On the biaxial strain in the (001) plane at which Si3GeC (Cm) attains a set mean nearest-neighbour distance

Sought: the biaxial strain in the (001) plane at which the mean nearest-neighbour distance of Si3GeC (Cm) reaches 2.0877 Å, within 0.0010 Å. This is answered by calculations with PBEsol in the unnamed plane-wave code. Runs can be performed at the following settings only: 0, +1, +2 and +3 %.

The search begins at 0 %, which gives 2.0651 Å. The value so far is too low. Since stretching a crystal usually moves its atoms apart, +2 % was run next. It gave 2.0806 Å. The last two runs, joined by a straight line, point to about +2.9 %. At +3 %, the nearest available, 2.0883 Å is obtained. The target is reached within the tolerance, and the search is stopped.